Calculations with LDA (VWN) in FLEUR MaX-R8.1 were made to find at which biaxial strain in the (0001) plane the minimum direct gap of WS2 (P6_3/mmc) would come to 1.34 eV, with a tolerance of 0.03 eV. Relaxation of the crystal structures had been carried out earlier, with rVV10. No settings other than -1.5, 0, +1.5 and +3 % could be used for the runs.

A first run was made at +1.5 %. It gave 1.48 eV. As the result lay above the target and the direction was not yet known, a second run was made at −1.5 %. This gave 1.86 eV. A straight line through the two most recent runs met the target at roughly +2.6 %. Since +3 % was the nearest available setting, it was taken next. It gave 1.33 eV. This result met the target of 1.34 eV within the tolerance, which ended the search after three runs.